### Screening films that contain gallium for a target electron affinity

The question is which of 10 films that contain gallium reaches an electron affinity of 3.738 eV, within 0.040 eV. We answer it by calculating one candidate after the other with SCAN in GPAW. We did not relax the structures with the same method: that step had already been done with PBEsol.

We start from values of band gap that were already calculated for every candidate:

| candidate | crystal structure | film | band gap (eV) |
|---|---|---|---|
| GaAgSe2(110) | I-42d | 8.4 Å | 1.742 |
| Ga2AsP(11-20) | R3m | 3.9 Å | 1.932 |
| Al2GaAsP2(11-20) | P3m1 | 5.9 Å | 0.566 |
| AlGaInAs3(100) | Imm2 | 8.2 Å | 1.187 |
| GaIn2As3(100) | I-4m2 | 8.4 Å | 1.084 |
| GaSb(110) | zinc blende | 13.0 Å | 0.477 |
| GaTlAsP(11-20) | R3m | 6.2 Å | 0.548 |
| Ga2InN3(10-10) | – | 8 Å, In at the surface | 0.550 |
| AlGaSbP(11-20) | P3m1 | 12.3 Å | 0.934 |
| GaP(110) | zinc blende | 3.8 Å | 2.108 |

A useful guide comes from earlier results for films that contain gallium. Those with a larger band gap mostly have a smaller electron affinity, so we pick candidates with this in mind.

Starting with GaAgSe2(110), we obtain 4.146 eV.

This is too high, so we turn to a crystal with a larger band gap: GaP(110), whose band gap is 2.108 eV. It gives 3.739 eV.

This is the crystal we were looking for, and the search ends here after two runs.